### Finding a crystal with a given mean nearest-neighbour distance among crystals that contain selenium

Among 14 crystals that contain selenium, we look for a mean nearest-neighbour distance of 2.540 Å within 0.020 Å. Candidates are run one after another with rev-vdW-DF2 in VASP. Known values of mean atomic mass for all candidates:

```
candidate,structure,mean atomic mass (u)
CrSiSe3,R-3,63.4
Ge3SnSe4,Pm,81.6
WPbSe2S2,P2/m,102.2
MgPbSeS,P6_3mc,85.6
ZnHgSe2,P-3m1,106.0
CuSe,P6_3/mmc,71.3
V3MoTe2Se6,Pm,81.5
Pd2Se3S,P2_1,80.3
KLiSe,P4/nmm,41.7
Sn2Te3Se,P3m1,116.5
HfSnSe2S2,P3m1,86.5
Sn2TeSe,P4mm,111.0
TaW3Se3S5,P3m1,94.1
Sn4TeSe3,P4mm,104.9
```

The choice is guided by earlier results for crystals that contain selenium: where the mean atomic mass is higher, the mean nearest-neighbour distance is mostly larger as well.

1. We start with Ge3SnSe4, which gives 2.618 Å.
2. With the result too high, we turn to Pd2Se3S, which has a lower mean atomic mass (80.3 u). Result: 2.373 Å.
3. Below target, so we choose a higher mean atomic mass. V3MoTe2Se6 (81.5 u) gives 2.527 Å.

Here the search ends, since this is the crystal that was looked for.